**Adjustment of thickness of a film with (100) faces to set the surface energy of BeAg2SnSe4 (I-4)**

Question: at which thickness of a film with (100) faces does the surface energy of BeAg2SnSe4 (I-4) reach 0.486 J/m², within 0.006 J/m²? The answer is obtained from PET-OMat-S calculations in UPET. Calculations are available only at 5.9, 8.8, 11.8 and 14.7 Å.

Run 1: 11.8 Å, result 0.549 J/m².
Above target, direction unknown. A second run at 14.7 Å gives 0.550 J/m².
Wrong direction. Reversing to 8.8 Å yields 0.487 J/m².
This is within the tolerance of the target, and the search ends.

Complete list of runs, in order of execution:

| thickness (Å) | surface energy (J/m²) |
|---|---|
| 11.8 | 0.549 |
| 14.7 | 0.550 |
| 8.8 | 0.487 |